# Tuning the minimum direct gap of RuAsP (Pmn2_1) by changing the strain along [001] under uniaxial stress

Using HSE06 in PySCF, we will search for the strain along [001] under uniaxial stress at which the minimum direct gap of RuAsP (Pmn2_1) comes to 1.54 eV, allowing a deviation of 0.01 eV. These calculations start from structures that had already been relaxed with PBE. For this question, the allowed settings are -2.25, -1.5, -0.75 and 0 %. A run at any other setting is not possible.

At 0 %, the first run comes out at 1.59 eV. At this point the search has one direction open: the first run used an end setting and its value was too high. So -0.75 % is next, and it gives 1.54 eV. Since this lies within the tolerance, no further runs are needed.